Dependence of the shortest interatomic distance of ScCl3 (R-3) on pressure, with a search for a set value

Calculations with PBE+D3(BJ) in the unnamed plane-wave code serve to establish the pressure at which ScCl3 (R-3) attains a shortest interatomic distance of 2.397 Å, within 0.009 Å. The available runs are restricted to the settings 0, 4.2, 9, 18, 30, 45 and 60 GPa.

A first calculation at 0 GPa gives 2.489 Å.

As the current value is too high and pressure usually brings the atoms closer together, the search moves to 18 GPa. The result there is 2.381 Å.

The target lies between the results at 0 GPa and 18 GPa, so the next run is at 9 GPa, between the two. It gives 2.424 Å.

The results for 9 GPa and 18 GPa enclose the target of 2.397 Å, but both miss it by more than the tolerance, and no other setting lies between them. The best available result is 2.381 Å, for 18 GPa. A linear estimate puts the target at about 14.7 GPa.